We have 13 crystals that contain gallium and want one with a volume per atom of 22.27 Å³, give or take 0.60 Å³. The volume per atom is obtained from r2SCAN+rVV10 calculations in VASP 6.6.1, for one candidate after another. The table below gives the known mean atomic mass of each candidate.

| candidate | structure | mean atomic mass (u) |
|---|---|---|
| AlGa2P3 | Cmmm | 43.2 |
| GaPdH5 | P4/mmm | 25.9 |
| GaAs | zinc blende | 72.3 |
| GaCdH5 | P4/mmm | 26.7 |
| GaSb | zinc blende | 95.7 |
| GaP | zinc blende | 50.3 |
| GaN | CsCl type | 41.9 |
| GaAl3N4 | P4/mmm | 25.8 |
| Al2GaN3 | Imm2 | 27.6 |
| Ga2SbP3 | P-6m2 | 59.0 |
| Ga3Se | Cu3Au type | 72.0 |
| GaAs | P6_3/mmc | 72.3 |
| GaN | rock salt | 41.9 |

Earlier results for crystals that contain gallium show that those with a higher mean atomic mass mostly have a larger volume per atom. This guides the choice of the next candidate.

We start with GaPdH5, whose volume per atom comes out as 8.20 Å³.

That is too low, so next we take a crystal with a higher mean atomic mass: Ga3Se, whose mean atomic mass is 72.0 u. It gives 20.31 Å³.

To bring the value up, we pick GaAs (P6_3/mmc), whose mean atomic mass of 72.3 u is higher. This yields 22.28 Å³.

With 22.28 Å³, GaAs (P6_3/mmc) meets the target of 22.27 Å³, after three runs.